Screening crystals that contain aluminium by effective electron mass

Among 12 crystals that contain aluminium, I looked for one with an effective electron mass of 0.427 mₑ to within 0.020 mₑ, running PBE in CP2K on one candidate after the other. The band gap of each candidate is already known from earlier calculations:

| candidate | structure | band gap (eV) |
|---|---|---|
| YAl6GaO12 | P1 | 3.68 |
| AlGaO3 | Pmn2_1 | 2.32 |
| AlInB2P4 | Amm2 | 0.41 |
| LaYAl2O6 | P4/mmm | 3.04 |
| Al2Au2TeSe3 | C2 | 0.89 |
| AlIn2AsP2 | Imm2 | 0.82 |
| Al4GaP5 | R3m | 1.64 |
| Al4SbP3 | Amm2 | 0.46 |
| LaY2AlO6 | P3m1 | 3.04 |
| Al3As2PO12 | C2 | 4.10 |
| LuScAlGaO6 | Cm | 3.20 |
| AlGa4InAs3P3 | P1 | 0.57 |

Earlier results for crystals that contain aluminium show that those with a larger band gap mostly have a larger effective electron mass. That guides the choice of the next candidate. The first candidate is AlGa4InAs3P3, with an effective electron mass of 0.056 mₑ. The result is below the target, so I moved to a crystal with a larger band gap, namely LuScAlGaO6 at 3.20 eV. It gives 0.413 mₑ. This is close enough to 0.427 mₑ, and the search ends here after two runs.